The search covers 10 crystals that contain silicon for a mean nearest-neighbour distance of 1.7527 Å ± 0.0300 Å. Each candidate is calculated separately with MACE-MPA-0 in MACE 0.3.16. The candidates, with their known mean atomic mass:

```json
[
  {"candidate": "CaAl2Si2O8", "structure": "P-3c1", "mean atomic mass (u)": 21.40},
  {"candidate": "SiGe5Sb8", "structure": "Pm", "mean atomic mass (u)": 97.52},
  {"candidate": "SnSiO3", "structure": "cubic perovskite", "mean atomic mass (u)": 38.96},
  {"candidate": "Y2Si2O7", "structure": "P2_1/c", "mean atomic mass (u)": 31.45},
  {"candidate": "WSiN2", "structure": "P3m1", "mean atomic mass (u)": 59.98},
  {"candidate": "Si9Sn5", "structure": "Imm2", "mean atomic mass (u)": 60.45},
  {"candidate": "CoCuSiGe", "structure": "Pm", "mean atomic mass (u)": 55.80},
  {"candidate": "Ti6AlSiC4", "structure": "P-6m2", "mean atomic mass (u)": 32.53},
  {"candidate": "YAlCo3Si", "structure": "P6/mmm", "mean atomic mass (u)": 53.46},
  {"candidate": "MnSi", "structure": "CsCl type", "mean atomic mass (u)": 41.51}
]
```

Among crystals that contain silicon, a higher mean atomic mass has mostly gone with a larger mean nearest-neighbour distance in earlier results. The search uses this to choose candidates.

1. Starting with WSiN2, the calculated mean nearest-neighbour distance is 1.8516 Å.
2. The result is above target. Next is YAlCo3Si, with a lower mean atomic mass of 53.46 u, giving 2.4280 Å.
3. YAlCo3Si does not follow the rule of thumb. Its result moved away from the target, so mean atomic mass alone does not decide. CaAl2Si2O8 follows, chosen for its lower mean atomic mass of 21.40 u. Result: 1.7109 Å.
4. Estimating linearly, the target corresponds to a mean atomic mass of about 23.27 u. Y2Si2O7, at 31.45 u, is run next and gives 1.7572 Å.

The result lies within the tolerance, so the search stops at this crystal.